**Adjusting the share of Ag replaced by Cu to set the lattice parameter b of CdAg2I4 (I-42m)**

The aim was to find the share of Ag replaced by Cu that brings the lattice parameter b of CdAg2I4 (I-42m) to 9.389 Å, within a tolerance of 0.030 Å, on the basis of PET-OMat-S calculations carried out in UPET 0.3.1. Runs can be carried out only at 0, 25, 50, 75 and 100 %, with no intermediate settings.

A first calculation at 50 % gives a value of 9.096 Å. The result lies below the target. Because the direction of change is not yet known, a second run at 100 % was performed, which gives 8.723 Å. A straight line through the last two runs reaches the target at about 11 %. The nearest available setting is 0 %, which gives 9.406 Å. This value is within the tolerance, so the search ends after three runs.